We determine the share of Si replaced by Ge for which the lattice parameter a of Mg2Si (antifluorite) comes to 6.286 Å, within 0.002 Å, by a sequence of calculations with LDA in VASP. At settings other than 0, 25, 50, 75 and 100 %, no runs could be done.

The first run, at 75 %, gives 6.295 Å. Being too high, the result calls for a change of setting whose direction is not yet known. The run at 50 % gives 6.286 Å. With this value the tolerance is met, and the search is complete.